For AlWS4 (Cmmm), the shear strain between [100] and [001] is varied until the maximum zone-centre phonon frequency without LO shift is within 1.0 cm⁻¹ of 471.3 cm⁻¹. The runs use r2SCAN in the unnamed plane-wave code. Results can be obtained for 0, +1.8, +3.6 and +5.4 %, and for no setting in between or beyond.

Starting at 0 %, the result is 442.2 cm⁻¹.

Starting from an extreme setting gave a value that is too low. That leaves settings on one side only, and the next run, with +3.6 %, gives 452.0 cm⁻¹.

The previous step did not go far enough, so +5.4 % is tried next, with the result 470.9 cm⁻¹.

The value falls inside the tolerance, which ends the search.

For reference, all runs are tabulated below in the order of execution.

```
strain (%)  max. phonon at Γ, no LO shift (cm⁻¹)
0                                          442.2
3.6                                        452.0
5.4                                        470.9
```